Target: a band gap of 3.184 eV for LaYV2O8 (I-4), to within 0.005 eV. Variable: biaxial strain in the (100) plane. Calculations: mBEEF, VASP. The crystal structures were relaxed beforehand with r2SCAN. Calculations are available only at -3, -2, -1 and 0 %.

The first run, at −2 %, gives 3.150 eV. The result lies below the target. To find out which way the value moves, a run at 0 % is made, giving 3.217 eV.

The straight line through the previous two results meets the target at roughly −1.0 %, so the next run is at −1 %, the closest setting available. It gives 3.182 eV. The deviation from the target 3.184 eV is within the tolerance, so the search stops here.